Among 14 films with (11-20) faces, I looked for one with an ionisation energy of 4.8 eV, within 0.1 eV, calculating the ionisation energy with PBE in CP2K 2026.2 for one candidate at a time. Before these calculations, the structures were relaxed with PBEsol.

The table below lists the band gap of each candidate, as known from earlier calculations.

```json
[
  {"candidate": "Al2GaInP4(11-20)", "crystal structure": "R3m", "film": "9.8 Å", "band gap (eV)": 1.04},
  {"candidate": "ZnCdAsI(11-20)", "crystal structure": "R3m", "film": "6.6 Å", "band gap (eV)": 1.68},
  {"candidate": "GaAlP2(11-20)", "crystal structure": "R3m", "film": "11.6 Å", "band gap (eV)": 1.18},
  {"candidate": "K2ZnCdBi2(11-20)", "crystal structure": "P-6m2", "film": "7.2 Å", "band gap (eV)": 0.22},
  {"candidate": "Li2BrCl(11-20)", "crystal structure": "P3m1", "film": "16.0 Å", "band gap (eV)": 5.21},
  {"candidate": "GaAlAs2(11-20)", "crystal structure": "P3m1", "film": "10.0 Å", "band gap (eV)": 1.35},
  {"candidate": "AlInP2(11-20)", "crystal structure": "R3m", "film": "6.0 Å", "band gap (eV)": 0.59},
  {"candidate": "B2PN(11-20)", "crystal structure": "R3m", "film": "5.8 Å", "band gap (eV)": 1.17},
  {"candidate": "Al3AsN2(11-20)", "crystal structure": "P3m1", "film": "4.9 Å", "band gap (eV)": 0.44},
  {"candidate": "InBAsN(11-20)", "crystal structure": "R3m", "film": "3.5 Å", "band gap (eV)": 1.73},
  {"candidate": "Y3AlN4(11-20)", "crystal structure": "R-3m", "film": "5.0 Å", "band gap (eV)": 0.26},
  {"candidate": "WSiC2(11-20)", "crystal structure": "P3m1", "film": "7.7 Å", "band gap (eV)": 0.00},
  {"candidate": "AlGaO3(11-20)", "crystal structure": "R3c", "film": "7.3 Å", "band gap (eV)": 2.26},
  {"candidate": "Ga5Sb3As2(11-20)", "crystal structure": "R3m", "film": "8.4 Å", "band gap (eV)": 0.74}
]
```

To choose the next candidate, I relied on earlier results for films with (11-20) faces: those with a larger band gap mostly show a higher ionisation energy. The first calculation, for Li2BrCl(11-20), gave 7.4 eV. Since this exceeds the target, I turned to a crystal with a smaller band gap, namely AlGaO3(11-20) (2.26 eV), and obtained 7.0 eV. To bring the value down, the next crystal needed a smaller band gap. I took WSiC2(11-20), with 0.00 eV, and the result was 4.8 eV. That result identifies the crystal I was looking for, and no further candidates were examined.